The question is which of 8 lead-doped crystals has a change in volume per atom of 0.549 %, within 0.100 %. I calculate the change in volume per atom for one candidate at a time with MACE-MPA-0 in MACE. The table below lists the distance to the site's neighbours of each candidate, taken from earlier calculations.

\begin{tabular}{lrrr}
\hline
candidate & crystal structure & defect & mean distance to neighbours (Å) \\
\hline
AlCoAg & P3m1 & Pb-doped, cell of 27 atoms & 2.980 \\
AlGaO3 & Cm & Pb-doped, cell of 30 atoms & 2.235 \\
AlIn3P4 & P-42m & Pb-doped, −2.4\% biaxial strain in the (001) plane, cell of 32 atoms & 2.660 \\
Ca4GeN4 & P2\_1/c & Pb-doped, cell of 36 atoms & 2.192 \\
LuScB2S6 & R-3 & Pb-doped, cell of 40 atoms & 2.867 \\
Al2GaCo3 & P4/mmm & Pb-doped, cell of 24 atoms & 2.590 \\
CaAlF5 & C2/c & Pb-doped, cell of 28 atoms & 2.280 \\
ZrTiSn2 & Pmn2\_1 & Pb-doped, cell of 32 atoms & 3.059 \\
\hline
\end{tabular}

Among lead-doped crystals, a larger distance to the site's neighbours has mostly gone with a smaller change in volume per atom in earlier results. I let this guide my choice. I start with Pb-doped Al2GaCo3. Its change in volume per atom comes out as 3.589 %. Since the result exceeds the target, I choose Pb-doped ZrTiSn2, with a larger distance to the site's neighbours of 3.059 Å. It yields 0.519 %. This crystal is the one I was looking for, so the search ends here.